This section describes a search: at which biaxial strain in the (010) plane does the density of BN (Fmm2) come to 2.395 g/cm³, within 0.005 g/cm³? The calculations were done with vdW-DF-cx, using SIESTA 5.4.2. We can run the calculation at -1, -0.5, 0, +0.5 and +1 %, and at no other setting.

At 0 %, the first calculation gives 2.361 g/cm³. The result so far is too low, and stretching a crystal usually lowers its density. On that basis the search continues with -0.5 %, which returns 2.386 g/cm³. The last step went the right way but not far enough, so we go on to -1 %. It gives 2.412 g/cm³. The search ends without a match. The target of 2.395 g/cm³ falls between the results for -1 % and -0.5 %, which are neighbours among the available settings, yet both miss it by more than the tolerance. Of the two, -0.5 % comes closest at 2.386 g/cm³. Interpolating linearly, the target would be reached at about -0.67 %.